### Finding the biaxial strain in the (001) plane that gives W3Mo5 (C2) its target volume per atom

The question for W3Mo5 (C2) is at which biaxial strain in the (001) plane its volume per atom reaches 15.981 Å³, within 0.040 Å³. We answer it with PBEsol calculations in SIESTA. We can run the calculations at -2.4, -1.2, 0, +1.2 and +2.4 % and at no other settings.

First up is 0 %, giving 15.550 Å³. So far the result is too low. We know that stretching a crystal usually gives it more volume, so that points to +1.2 % as the next setting. It gives 15.757 Å³.

From the last two runs, a linear estimate lands at about +2.5 %. The closest setting we can use is +2.4 %. Result: 15.974 Å³. The search ends here, since this is within the tolerance. Total: three runs.